Search over the share of Ge replaced by Sn for GeC (single layer), target lattice parameter a 3.33 Å, tolerance 0.02 Å. Method PBE+D3(BJ), program VASP. Only the following settings are open for runs: 0, 25, 50, 75 and 100 %.

Initial setting 75 %. Result: 3.51 Å. Above target. To find the direction, a second run at 50 %: 3.42 Å. From a linear estimate through the last two points, the target lies at about 25 %. The nearest setting available is 25 %, which gives 3.34 Å. The target was 3.33 Å, and this result is within tolerance. Done.